The strain normal to the plane of TaMo2CN2 (Cm) is to be brought to -0.847 %, within 0.100 %, by adjusting the biaxial strain in the (100) plane. All runs use PET-OMat-S in UPET. The admissible settings are limited to -1.6, -0.8, +0.8 and +1.6 %.

A first calculation is made at -0.8 %, with the result 0.498 %. At this stage the result is too high. It is known that a crystal that is stretched in a plane usually gets thinner across it. The search therefore moves to +1.6 %, where the value is -0.900 %. With this result inside the tolerance, the search stops. Interpolation between the calculated points gives about +1.509 % for a value of exactly -0.847 %.